Calculations with EAM in LAMMPS 22 Jul 2025 are used to answer one question: at which share of Ag replaced by Al does Ag (fcc) reach a longitudinal speed of sound of 5.32 km/s, within 0.10 km/s? Only a fixed set of settings can be run: 0, 25, 50, 75 and 100 %.

We start at 25 %. The result is 3.98 km/s. Too low. Since one run gives no direction, the next run is at 0 %, and it yields 3.71 km/s.

This moved the value away from the target, so we go the other way. At 50 % the result is 4.65 km/s. Following the straight line through the last two runs leads to about 86 %. So the next run is at 75 %, which yields 5.32 km/s. At 75 % we obtain 5.32 km/s, and the target is met. In total the search took four runs.